**Locating a crystal with a set formation energy among crystals that contain vanadium**

This report covers a search among 10 crystals that contain vanadium for a formation energy of -2.8110 eV/atom within 0.1000 eV/atom. Each candidate is calculated separately with r2SCAN in GPAW 26.7.0.

The mean atomic mass is already known for all candidates and is listed as follows.

| candidate | structure | mean atomic mass (u) |
|---|---|---|
| V2AlO4 | spinel | 28 |
| TiVN2 | R-3m | 32 |
| HfVN2 | R-3m | 64 |
| Nb3VO8 | Pmmm | 38 |
| VMn3Al2B4 | Cm | 31 |
| Ti2Ta2NbVSi12 | C2 | 52 |
| Li6VBr4Cl4 | I4/mmm | 37 |
| ZrTi2VSi4 | Pmmm | 44 |
| V10Si3Sn3 | P-62m | 59 |
| NbVW2Si5 | Cm | 72 |

The choice of candidates follows a trend seen earlier for crystals that contain vanadium. Where the mean atomic mass is higher, the formation energy is mostly higher as well.

Starting with V10Si3Sn3, the calculated formation energy is -0.1677 eV/atom. The result is too high. V2AlO4, with a lower mean atomic mass (28 u), follows and gives -2.7331 eV/atom. The search ends here with this crystal. Total: two runs.